At which pressure does the mean nearest-neighbour distance of SrRuO3 (cubic perovskite) reach 2.147 Å, within 0.002 Å? Calculations with PBE in Quantum ESPRESSO are used to find it. Only the settings 0, 2.5, 5, 7.5 and 10 GPa are available for runs.

Starting at 2.5 GPa gives 2.136 Å.

Pressure usually brings the atoms closer together. With the value too low, 0 GPa is the next setting, and it yields 2.147 Å.

This is within the tolerance, and the search ends after two runs.